### Hunting for a particular ionisation energy among films with (100) faces

Here the search runs over 12 films with (100) faces: the aim is an ionisation energy of 4.86 eV, within 0.10 eV, and each candidate is calculated on its own with revPBE in GPAW. The structures used here come from an earlier relaxation with PBEsol, a different method from the one used for the values.

The band gap of every candidate is known from earlier calculations and is listed here.

| candidate | crystal structure | film | band gap (eV) |
|---|---|---|---|
| TiO2(100) | P4_2/mnm | 4.6 Å | 3.2 |
| LaBiSe2O(100) | P4/nmm | 8.2 Å | 0.8 |
| Ga2O3(100) | C2/m | 6.0 Å | 2.3 |
| GaIn2AsP2(100) | Imm2 | 8.2 Å | 1.2 |
| ZrTiO4(100) | C2/m | 12.1 Å | 3.0 |
| BaSrTiO4(100) | I4mm | 9.8 Å | 1.8 |
| SrBrF(100) | P4/nmm | 4.2 Å | 4.9 |
| Li3Al2GaO6(100) | C2/m | 8.7 Å | 2.5 |
| SiO2(100) | rutile | 6.3 Å | 4.7 |
| AlGaS3(100) | C2/m | 15.1 Å | 1.1 |
| Si3GeSn2(100) | Imm2 | 8.2 Å, H-capped | 1.0 |
| HfO2(100) | – | 7 Å, O at the surface | 3.6 |

Among films with (100) faces, a larger band gap has usually gone hand in hand with a higher ionisation energy. That pattern steers the search. The search opens with Ga2O3(100), and the result is 6.91 eV. To bring the value down, the next choice has a smaller band gap: LaBiSe2O(100), at 0.8 eV, giving 4.84 eV. This crystal is the one the search set out to find.